At which biaxial strain in the plane normal to [001] does the band gap of Li2O (antifluorite) reach 5.52 eV, within 0.01 eV? Calculations with r2SCAN in the unnamed plane-wave code answer this. The settings available for runs are -1.02, 0, +1.98 and +3.14 %, and no others.

The search begins with a run at 0 %, which gives 5.77 eV. Too high so far. To find the direction, we try +3.14 %. The result is 5.52 eV. The result lies within the tolerance. No further runs are needed.